Which of 12 crystals that contain hafnium has a formation energy of -1.36 eV/atom, within 0.10 eV/atom? The formation energy is calculated with PBEsol in GPAW, one candidate at a time. The following table lists the mean atomic mass of each candidate, which is already known.

| candidate | mean atomic mass (u) |
|---|---|
| ZrHfMo4 (F-43m) | 109 |
| Zr3HfO8 (C2/m) | 48 |
| HfSnPb4Sb2O13 (Cm) | 75 |
| HfRuN (P3m1) | 98 |
| HfGa2Co2 (I4/mmm) | 87 |
| ZrHfSn2O8 (P422) | 53 |
| Hf2TiC2N (P3m1) | 74 |
| HfTiMoN3 (I4mm) | 61 |
| CaHfCo2O6 (R32) | 43 |
| HfMnGa2 (Cmmm) | 93 |
| HfSi2SnO8 (I-4m2) | 40 |
| ZrHf2TiSi4 (Pmmm) | 76 |

The choice is guided by earlier results for crystals that contain hafnium: in these, a higher mean atomic mass mostly accompanies a higher formation energy.

For the first candidate, HfRuN, the formation energy is found to be -0.57 eV/atom.

Since the result is too high, HfGa2Co2 is chosen next for its lower mean atomic mass of 87 u. The result is -0.27 eV/atom.

With HfGa2Co2, the value moved the wrong way, despite the guide. The mean atomic mass does not account for everything, and further candidates are calculated. As the value is above the target, HfTiMoN3 is tried next, having a lower mean atomic mass (61 u). It yields -1.36 eV/atom.

This crystal is the one sought, and the search ends here.